We want the biaxial strain in the (001) plane at which LaYSc2O6 (Cm) has an effective electron mass of 1.43 mₑ, within 0.01 mₑ. To find it, runs are made with LDA in VASP 6.6.1. A run may be requested at -1, 0, +1 and +2 %, but not at any other setting.

At 0 %, the starting point, the result is 1.34 mₑ.
The value is too low. A single run cannot tell us in which direction to move, so we try -1 % next, which gives 1.30 mₑ.
The last two points, joined by a straight line, reach the target at about +2.2 %. The closest available setting, +2 %, gives 1.43 mₑ.
This is within the tolerance of the target, and the search is complete.

For reference, the runs are gathered below in the sequence in which they were performed.

| strain (%) | electron mass (mₑ) |
|---|---|
| 0 | 1.34 |
| -1 | 1.30 |
| 2 | 1.43 |